For GePb4C3 (P-4m2), the pressure is varied until the volume per atom reaches 21.7 Å³, within 0.1 Å³. Each value comes from PET-OMat-S in UPET. The calculations can be run at 0, 2, 4 and 6 GPa and at no other settings.

The first run, at 0 GPa, gives 22.4 Å³. Pressure lowers the volume per atom. With the value so far too high, the search continues at 2 GPa, which yields 21.8 Å³. This meets the target of 21.7 Å³ within tolerance, and the search ends after two runs in total.